**Finding a crystal with a set bulk modulus among crystals of space group P-4m2**

Among 9 crystals of space group P-4m2, the aim was a bulk modulus of 63 GPa to within 1 GPa. Each candidate was calculated in turn with PBE+D4 in CP2K. Values of mean nearest-neighbour distance for all candidates were already available from earlier calculations:

```
candidate  mean nearest-neighbour distance (Å)
Hg2TeSe                                   2.74
In2SbP                                    2.66
Cd2SeS                                    2.59
Hg2SeS                                    2.61
Al2SbAs                                   2.53
Zn2SeS                                    2.37
Al4BiSb3                                  2.68
HgCdTe2                                   2.84
Al2SbP                                    2.47
```

In earlier results for crystals of space group P-4m2, the bulk modulus was mostly lower when the mean nearest-neighbour distance was larger. The candidates were chosen with this in mind.

The first candidate was Zn2SeS, with a bulk modulus of 70 GPa.

Since the result was too high, we chose Al2SbP, with a larger mean nearest-neighbour distance of 2.47 Å. It gave 68 GPa.

The linear estimate pointed to a mean nearest-neighbour distance of about 2.72 Å. Among the remaining candidates, Hg2TeSe was nearest with 2.74 Å, and it gave 43 GPa.

A linear estimate from the last two results gave a mean nearest-neighbour distance of about 2.52 Å. The closest remaining candidate was Al2SbAs (2.53 Å), which gave 62 GPa.

This crystal was the one sought, which ended the search.